### Target volume per atom among crystals that contain iodine

The search covers 9 crystals that contain iodine. Volume per atom is calculated successively with TPSS in VASP until a value within 0.80 Å³ of 19.82 Å³ is found.

Each candidate is listed with its known mean atomic mass.

```
candidate,mean atomic mass (u)
NaI (CsCl type),74.9
MgAlSe2I (P2/m),67.2
Li6I3N (P-3m1),43.6
InI (CsCl type),120.9
CsSrI3 (cubic perovskite),120.2
NaI (rock salt),74.9
Rb2TeI6 (Fm-3m),117.8
Na4IBr3 (Pm-3m),57.3
TlI (CsCl type),165.6
```

Earlier results for crystals that contain iodine show that those with a higher mean atomic mass mostly have a larger volume per atom. This guides the choice of candidates. Candidate 1: NaI (rock salt), result 34.47 Å³. Too high. Next candidate with a lower mean atomic mass: Li6I3N (43.6 u), result 19.99 Å³. The crystal sought has been found, after two runs.